Which of the crystals that contain ruthenium has the wanted volume per atom

Among 16 crystals that contain ruthenium, we look for one with a volume per atom of 12.6 Å³, within 0.1 Å³. Each candidate is calculated in turn with PBEsol in VASP 6.6.1. Each candidate's mean atomic mass is already available, as listed here.

| candidate | structure | mean atomic mass (u) |
|---|---|---|
| RuRe | P-3m1 | 144 |
| BaCaRu2O6 | Pm | 48 |
| ZnCoRuGe | F-43m | 75 |
| Al2RuOs | P4/mmm | 86 |
| Sr2TaRuO6 | P4/mmm | 55 |
| RhRu | WC type | 102 |
| Sr2NbRuO6 | I4/m | 47 |
| Zr2TaRuO8 | Imm2 | 49 |
| CoRuSi2Sb2 | R3m | 77 |
| CaRuO3 | Imma | 38 |
| Co2Pd2RuSi5 | P4mm | 57 |
| HfTaRu4Si4 | P4/mmm | 88 |
| NbRuSi2 | I-4m2 | 63 |
| NiPdIrRuSi8 | P2/m | 57 |
| TiNb2Ru3 | P-3m1 | 89 |
| TaAlCoRu | Pmmm | 92 |

Among crystals that contain ruthenium, a higher mean atomic mass has mostly gone with a larger volume per atom in earlier results, and the search uses this.

For CaRuO3, calculated first, the result is 11.3 Å³. The last value is too low. A higher mean atomic mass points to NbRuSi2, at 63 u, which gives 14.0 Å³. Based on a straight line through the last two values, the target lies at a mean atomic mass of approximately 50 u. The closest candidate not yet calculated is Zr2TaRuO8, at 49 u, and its result is 11.9 Å³. The last two results, joined by a straight line, reach the target at a mean atomic mass of about 54 u. Next comes Sr2TaRuO6, the closest left at 55 u, which gives 12.6 Å³. This crystal is therefore the one sought, and the search ends after four runs.